## A search among single layers that contain iodine for a given effective hole mass

The goal was to identify which of 12 single layers that contain iodine has an effective hole mass of 1.1 mₑ to within 0.1 mₑ. For this purpose, the effective hole mass was calculated with PBEsol in GPAW, one candidate after another. Earlier calculations provide the minimum direct gap for each candidate, and these values are collected in the following table.

```
candidate  minimum direct gap (eV)
ZrHfP2I2                      1.96
PbIBr                         2.97
Mg2IBr3                       3.42
Sn3ICl5                       2.20
PbI2                          2.80
YTeI                          2.32
ScTeI                         1.70
InI3                          1.97
SrIBr                         4.49
Pb3ICl5                       2.80
In2SbI                        1.08
SnIBr                         2.58
```

Among single layers that contain iodine, earlier results indicate that a larger minimum direct gap is mostly accompanied by a larger effective hole mass. This relation was used to select the next candidate. We began with PbIBr, for which the calculation yields 1.4 mₑ. As the value lies above the target, the search continued with SnIBr, which has a smaller minimum direct gap of 2.58 eV and gives 1.1 mₑ. This candidate is accordingly the crystal in question, which brought the search to an end.